# A search among crystals of space group R-3m for a chosen maximum zone-centre phonon frequency without LO shift

In this section I look among 14 crystals of space group R-3m for one whose maximum zone-centre phonon frequency without LO shift is 116.3 cm⁻¹, to within 20.0 cm⁻¹. Each candidate was calculated in turn with PET-OMat-S, using UPET. The candidates and their known mean atomic masses are as follows.

```
candidate	mean atomic mass (u)
Cu5Pt2	101.1
V2PN	36.7
Si3Ge3N8	29.6
Zr2NiRuSi2	66.4
Ag3Pd3Sn2	110.0
Zr2SiC	55.6
ZrHf3N4	85.3
Cs4NbBiCl12	69.9
Zr5Al2C3	54.6
KGdO2	57.1
Fe2Co3Ni3	58.1
AuIrSe2	136.8
GaFe6Si	54.1
CdPbTe2	143.7
```

For crystals of space group R-3m, previous results indicate that the maximum zone-centre phonon frequency without LO shift is mostly lower when the mean atomic mass is higher. This tells me which candidate to take next. For Si3Ge3N8, the first candidate, I obtain 854.4 cm⁻¹. Too high. The next choice is therefore CdPbTe2, with a higher mean atomic mass of 143.7 u. Its result is 106.7 cm⁻¹. The search is over: this is the crystal that meets the target of 116.3 cm⁻¹.